### Finding the biaxial strain in the (001) plane that gives Mn4Te3Se (P4mm) a chosen volume per atom

At which biaxial strain in the (001) plane does the volume per atom of Mn4Te3Se (P4mm) come to 24.59 Å³, within 0.03 Å³? We answer this with rev-vdW-DF2 calculations in VASP 6.6.1. The search is limited to the settings -1, -0.5, 0, +0.5 and +1 %.

A run at 0 % comes first. It returns 24.87 Å³. The value so far is too high. We know that stretching a crystal usually gives it more volume. The next setting is therefore −1 %. It gives 24.59 Å³. The result is close enough to 24.59 Å³. No further run is needed.